Among 13 crystals of space group P-6m2, one is sought with a density of 1.15 g/cm³, within 0.20 g/cm³. Since each density must be calculated with PBEsol in VASP 6.6.1, the candidates are taken one by one.

The candidates and their known mean atomic mass are as follows.

```
candidate	mean atomic mass (u)
SiGe	50
Ta3In2Se6	113
KCdCO3F	33
Mg2BeS3	26
Zn2AsP3	50
Na	23
Tl2SbP3	104
GaO	43
Pd2TeS	93
SrAlSi	48
Cs2TlF3	88
NaRhTe	84
TiSi2	35
```

Among crystals of space group P-6m2, a higher mean atomic mass has mostly been found together with a higher density in earlier results. The search makes use of this.

We begin with Zn2AsP3, which gives 5.14 g/cm³. This is too high, so a crystal with a lower mean atomic mass is chosen next: Na, with a mean atomic mass of 23 u. It gives 1.05 g/cm³. The result falls within the tolerance, and the search among the crystals stops here after two runs.